**Screening films that contain arsenic for a chosen value of ionisation energy**

The question is which of 14 films that contain arsenic reaches an ionisation energy of 5.39 eV within 0.04 eV. Each candidate gets its own LAK calculation in VASP 6.6.1. The crystal structures were relaxed beforehand with r2SCAN, not with the method used here. The band gap of each candidate is known from earlier calculations:

| candidate | crystal structure | film | band gap (eV) |
|---|---|---|---|
| AlIn2As3(010) | Imm2 | 18.9 Å | 1.44 |
| MgBe2As2(11-20) | P-3m1 | 15.1 Å | 1.06 |
| Al5As3P2(11-20) | R3m | 7.9 Å | 1.85 |
| BAs(110) | zinc blende | 11.8 Å | 0.65 |
| BeSiAs2(110) | I-42d | 15.1 Å | 0.82 |
| In3SbAsP(100) | Imm2 | 4.4 Å | 1.33 |
| InAs(110) | zinc blende | 6.4 Å | 0.84 |
| YAsO4(001) | I4_1/a | 11.1 Å | 4.70 |
| GaIn4As5(11-20) | R3m | 8.5 Å | 1.38 |
| GaAs(110) | zinc blende | 6.0 Å | 0.67 |
| GaInAs2(11-20) | P3m1 | 8.3 Å | 1.70 |
| Al3GaBiAs3(11-20) | R3m | 10.3 Å | 0.76 |
| Al2GaAs2P(11-20) | P3m1 | 7.9 Å | 1.74 |
| Al3AsPN(11-20) | P3m1 | 7.3 Å | 1.91 |

I rely on a trend seen in earlier results for films that contain arsenic: those with a larger band gap mostly have a higher ionisation energy.

For Al3GaBiAs3(11-20), the first candidate, I get 4.78 eV. Too low, so I move to a larger band gap and pick GaInAs2(11-20) (1.70 eV). The result is 5.39 eV. This crystal meets the target within the tolerance, and I stopped after two runs.